At which biaxial strain in the (001) plane does the strain normal to the plane of Al4CoNiPt2 (I4mm) come to -2.19 %, within 0.40 %? This is answered by PBEsol calculations carried out in VASP. Results can be obtained at -2, -1, +1 and +2 % and at no intermediate or additional settings.

The first run, at +2 %, gives -3.29 %.

It is known that a crystal that is stretched in a plane usually gets thinner across it. With the current value too low, -1 % was therefore chosen next, and 1.55 % was obtained.

The linear estimate based on the last two runs is +1.3 %. Taking the nearest available setting, +1 %, yields -1.53 %.

The target of -2.19 % is bracketed by the adjacent settings +1 % and +2 %, neither of which is close enough. The best available result is therefore -1.53 %, from +1 %. A straight line between the two results reaches -2.19 % at approximately +1.4 %.

For reference, the runs are tabulated below in the order of execution.

| strain (%) | normal strain (%) |
|---|---|
| 2 | -3.29 |
| -1 | 1.55 |
| 1 | -1.53 |